**Screening films that contain aluminium for a chosen ionisation energy**

Among 13 films that contain aluminium, we look for one whose ionisation energy equals 4.948 eV to within 0.040 eV. The ionisation energy is calculated with PBEsol in CP2K, one candidate after another. The starting point for these calculations was a set of structures already relaxed with r2SCAN. Each candidate's band gap is already available from earlier calculations, and the table below sets these values out.

| candidate | crystal structure | film | band gap (eV) |
|---|---|---|---|
| LaAlO3(11-20) | R-3c | 5.4 Å | 3.7 |
| AlGa4Sb2As3(11-20) | R3m | 8.3 Å | 0.8 |
| Al4GaSb5(100) | Imm2 | 8.7 Å | 0.7 |
| AlAs(110) | zinc blende | 12.1 Å | 0.9 |
| Al2InSb3(100) | I-4m2 | 11.1 Å | 0.5 |
| Al4GaSb2As3(11-20) | R3m | 4.2 Å | 1.6 |
| Al3Ga2Sb4P(11-20) | R3m | 8.5 Å | 0.7 |
| Li5AlO4(010) | Pmmn | 12.8 Å | 3.3 |
| NbAlO4(001) | C2/m | 12.3 Å | 3.2 |
| Al2B3As5(100) | C2 | 4.1 Å | 0.3 |
| Al2In3As3P2(11-20) | R3m | 6.2 Å | 0.6 |
| AlGa2In2P5(010) | Cm | 7.9 Å | 1.3 |
| AlGa2InP4(010) | Cm | 7.8 Å | 1.7 |

For films that contain aluminium, earlier results suggest that the band gap and the ionisation energy tend to rise together: a larger band gap mostly comes with a higher ionisation energy. This helps us choose among the candidates. Our first choice is Al2B3As5(100), for which we obtain 4.501 eV. To raise the result, a candidate with a larger band gap is selected: AlGa2In2P5(010) (1.3 eV), giving 5.398 eV. A linear estimate from the last two results places the target near a band gap of 0.8 eV. Among those left, AlGa4Sb2As3(11-20) comes closest with 0.8 eV, and the calculation gives 4.724 eV. The straight line through the two most recent results reaches the target at a band gap of about 1.0 eV. Choosing the nearest remaining crystal, AlAs(110) with 0.9 eV, we find 5.320 eV. So the search comes to an end without finding the crystal. If the guiding rule holds, its band gap ought to lie between 0.8 eV and 0.9 eV, and the results gathered so far agree with that, but no candidate we have not yet tried has a band gap in this range. The closest value we obtained was 4.724 eV, for AlGa4Sb2As3(11-20).